This search varies the thickness of a film with (100) faces for MgSiO3 (C2/m). The target ionisation energy is 6.526 eV, within 0.008 eV. Each run is a calculation with PBE in VASP. The available settings are 5.2, 10.4, 15.6 and 20.8 Å. No other setting can be run.

At 5.2 Å, the first run gives 6.360 eV. The value from the first run is too low. That run used an extreme setting, so only one direction is left. We take 10.4 Å next. The result is 6.521 eV. This lies within the tolerance. The search is complete after two runs.